For NaCoO2 (R-3m), we look for the pressure that gives a band gap of 1.78 eV within 0.03 eV. The band gap is calculated with G0W0@PBE, using VASP 6.6.1. Before these calculations, the structures had been relaxed with PBE, which is a different method. For this question, the set of allowed settings is fixed: 0, 5, 10, 15 and 20 GPa.

At 15 GPa, the first run gives 2.06 eV. This is too high. One run does not show which direction to go, so a second run is made at 5 GPa. It gives 1.86 eV.

A linear estimate from the last two runs puts the target near 1.0 GPa. We use the closest available setting, 0 GPa. It gives 1.71 eV. The search ends without a match. The target of 1.78 eV lies between the results for the neighbouring settings 0 GPa and 5 GPa, but neither result is within the tolerance. The closer of the two is 0 GPa, with 1.71 eV. A straight line between the two results reaches the target at about 2.3 GPa.